### Selecting from crystals that contain zinc on the basis of band gap

Among 11 crystals that contain zinc, we seek one with a band gap of 1.917 eV to within 0.080 eV, calculating the band gap with optPBE-vdW in VASP for one candidate at a time.

The table below gives the mean nearest-neighbour distance of each candidate, taken from previous calculations.

```
candidate           mean nearest-neighbour distance (Å)
ZnAlPSe (R3m)                                    2.3987
ZnSnAs2 (I-42d)                                  2.5514
Zn2GaPN4 (I-4)                                   1.8060
ZnAgAuGeTe4 (P2)                                 2.7144
ZnAg2GeTe4 (I-4)                                 2.7128
ZnInPTe (R3m)                                    2.5078
Zn2SiSnAs4 (I-4)                                 2.4692
ZnCdTe2 (P3m1)                                   2.7415
ZnS (R3m)                                        2.3667
Zn2AlAuTe4 (I-42m)                               2.6871
Zn2SiSnBi4 (I-4)                                 2.7832
```

In the case of crystals that contain zinc, earlier work shows that a larger mean nearest-neighbour distance is largely associated with a smaller band gap, and the search is steered accordingly.

We begin with Zn2AlAuTe4, for which the band gap is 0.512 eV.

Since the result lies below the target, the next candidate should have a smaller mean nearest-neighbour distance. The choice is ZnS (2.3667 Å), giving 1.990 eV.

Agreement with 1.917 eV is achieved within the tolerance, identifying this crystal as the one sought.